### Matching a target degree of spin polarisation near the Fermi level within crystals that contain palladium

To find a degree of spin polarisation near the Fermi level of 47.57 % within 0.70 % among 10 crystals that contain palladium, candidates are calculated one at a time with vdW-DF-cx in SIESTA 5.4.2. The structures had been relaxed with PBEsol before these calculations.

Known values of mean atomic mass for the candidates are given below.

| candidate | structure | mean atomic mass (u) |
|---|---|---|
| Co3Pd | P4/mmm | 70.8 |
| Fe6PdPt | P4/mmm | 79.6 |
| Ni5Pd | P2/m | 66.6 |
| FeNiPdPt | R3m | 104.0 |
| NiPd3 | C2/c | 94.5 |
| FeCo2Pd | P4/mmm | 70.0 |
| FeNiPdPt | P4/mmm | 104.0 |
| Fe2Ni3PdPt2 | Pmm2 | 98.0 |
| Co5Pd3 | C2/m | 76.7 |
| FeCoNiPd | Pmm2 | 70.0 |

Earlier results for crystals that contain palladium show that those with a higher mean atomic mass mostly have a lower degree of spin polarisation near the Fermi level, which guides the choice. Co5Pd3 comes first and gives 73.82 %. Too high. The next candidate has a higher mean atomic mass: FeNiPdPt (R3m), at 104.0 u, gives 47.18 %. This result is within tolerance of the target, so this is the crystal sought.